Exercise: choosing among crystals of space group P1 that contain oxygen by band gap

Which of these 13 crystals of space group P1 that contain oxygen reaches a band gap of 4.58 eV, within 0.20 eV? Candidates are calculated singly with mBJ in VASP 6.6.1. Structures: relaxed with r2SCAN before the calculations reported here.

Each candidate's mean atomic mass is available from the start:

\begin{tabular}{lr}
\hline
candidate & mean atomic mass (u) \\
\hline
ScTa2AlO8 & 47 \\
MgZnCd2O4 & 47 \\
Mg3ZnCd4O8 & 45 \\
MgZn3Cd4O8 & 50 \\
Na4MgZnSi2O8 & 23 \\
MgZn2CdO4 & 41 \\
ZrHf3O8 & 63 \\
Sc2TaNbO8 & 41 \\
CaMgGe4O10 & 32 \\
ZnCd3Si2Ge2O12 & 40 \\
MgZn3Cd2O6 & 45 \\
ScAl4GaIn2O12 & 32 \\
LuScSiGeO7 & 39 \\
\hline
\end{tabular}

Use the trend found earlier for crystals of space group P1 that contain oxygen: a higher mean atomic mass mostly means a smaller band gap. First, MgZnCd2O4. Its band gap comes out as 2.24 eV. Too low, so the next pick has a lower mean atomic mass: CaMgGe4O10, 32 u, giving 4.69 eV. The search ends here: this crystal is the one sought, after two runs.